Calculations with the unnamed plane-wave code at the r2SCAN level were carried out candidate by candidate to find which of 10 crystals that contain molybdenum has a density of 11.7 g/cm³ within 0.2 g/cm³.

The mean atomic mass of each candidate, which was already known, is listed in the following table.

| candidate | structure | mean atomic mass (u) |
|---|---|---|
| Pd7RhMo | Fmm2 | 104.87 |
| RhIrMo6 | Pm-3 | 108.85 |
| TiAl2Mo3C2 | P3m1 | 51.71 |
| W3Mo2N5 | P-6m2 | 81.35 |
| TaV2MoGe2 | P4mm | 87.34 |
| InMo3 | P4/mmm | 100.67 |
| WMoS6 | P4/mmm | 59.02 |
| TiTaMoP3 | P3m1 | 69.61 |
| Mo2SiC | P-6m2 | 58.00 |
| Ti3Al2Mo3 | R32 | 60.68 |

In earlier results for crystals that contain molybdenum, crystals with a higher mean atomic mass mostly had a higher density as well, which guides the selection here. For the first candidate, Mo2SiC, the calculation gives 7.7 g/cm³. With the result below the target, we turned to TaV2MoGe2, whose mean atomic mass of 87.34 u is higher, and found 9.8 g/cm³. Since the result falls short of the target, we moved to a higher mean atomic mass and calculated Pd7RhMo (104.87 u), obtaining 11.8 g/cm³. As this value agrees with 11.7 g/cm³ within the tolerance, this is the crystal sought, and the search ends here.